Finding the biaxial strain in the (110) plane that gives W (bcc) the wanted volume per atom

Task: find the biaxial strain in the (110) plane at which the volume per atom of W (bcc) reaches 15.63 Å³, within 0.02 Å³. Each trial is a PBEsol calculation in SIESTA 5.4.2. The settings that can be run are -1.5, -1, -0.5 and 0 %, and nothing in between.

At -1 %, the first run gives 15.57 Å³. So far the result is too low, and it is known that stretching a crystal usually gives it more volume. The search therefore continues with -0.5 % and obtains 15.66 Å³. In the end, neither -1 % nor -0.5 % gives a result within the tolerance, although 15.63 Å³ lies between their results and the two settings are neighbours. The closer one is -0.5 %, at 15.66 Å³. A straight line through both results hits the target near -0.67 %.